Screening crystals that contain beryllium by their band gap

We wish to identify which of 13 crystals that contain beryllium comes within 0.100 eV of a band gap of 0.883 eV. Each candidate is calculated separately in VASP 6.6.1 with PBEsol. Earlier calculations have already given the formation energy of every candidate. These values are collected in the following table.

```
candidate            formation energy (eV/atom)
Mg3Be (P6_3/mmc)                           0.24
Be3CdSeS3 (R3m)                           −0.79
Zn2BeSeS2 (Imm2)                          −0.83
BeGeN2 (I-42d)                            −0.78
TaBe12 (I4/mmm)                           −0.14
Be3Cd4Te6Se (Cm)                          −0.36
TaBe2 (cubic Laves)                       −0.19
MgBeSe2 (R-3m)                            −0.75
Be4Te3Se (P-4m2)                          −0.44
Zn2BeTeSe2 (P3m1)                         −0.57
CaBeO2 (I-42d)                            −2.78
TaVBe2C2 (P-6m2)                          −0.24
ZnBe2Cd3O6 (P1)                           −1.59
```

For crystals that contain beryllium, earlier results suggest a simple rule: where the formation energy is higher, the band gap is mostly smaller. We let this rule guide the search.

The first candidate is CaBeO2, with a calculated band gap of 4.848 eV.

Because this is too high, the next run is for MgBeSe2, a crystal with a higher formation energy (−0.75 eV/atom). It yields 0.917 eV.

This is the crystal we were looking for, and the search ends here after two runs.